The aim is to locate the share of N replaced by C for which the gap between filled and empty levels of ScAl2N3 (Cm) comes to 0.77 eV within 0.08 eV, using SCAN in VASP 6.6.1. These calculations start from structures that had already been relaxed with r2SCAN. The calculations can only be done at 0, 5.56, 8.33 and 16.67 %, not at values in between.

The first run, at 16.67 %, gives 0.00 eV. The first run used the setting at the very end of the range, and its result was too low, so the search continued with the settings on the only side left, beginning with 8.33 %. It gave 0.78 eV. This is close enough to the target of 0.77 eV, and the search ends after two runs. For exactly 0.77 eV, the interpolation between runs points to roughly 8.44 %.